Among 10 crystals that contain phosphorus, we look for a volume per atom of 20.08 Å³ within 0.50 Å³, calculating one candidate after another with PBE+D3(BJ) in VASP. We start from the mean atomic mass of each candidate, already available and shown below.

```
candidate,mean atomic mass (u)
TiPBr (Pmmn),52.9
Ti2As3P2Cl3 (Cm),48.9
AlB3P4 (Imm2),22.9
AlB7P4N4 (Pmm2),17.7
ZrTiP2Cl2 (Pmm2),45.3
AlB5P2N4 (Cm),16.6
BP (P-6m2),20.9
SiPI (Ima2),62.0
TiCu2P2Cl2 (Fmm2),44.0
In2PTe (Imma),97.1
```

In earlier results for crystals that contain phosphorus, the mean atomic mass and the volume per atom mostly rose together, with a higher mean atomic mass matching a larger volume per atom. This informs which candidate comes next.

First, ZrTiP2Cl2: the result is 21.42 Å³.

This is too high, so the next candidate has a lower mean atomic mass: AlB3P4, with 22.9 u. It gives 16.79 Å³.

A straight line through the last two results puts the target at a mean atomic mass of about 38.8 u. Of the remaining candidates, TiCu2P2Cl2 comes nearest (44.0 u), and it gives 19.91 Å³.

That meets the target of 20.08 Å³ within the tolerance. The search ends here, after three runs.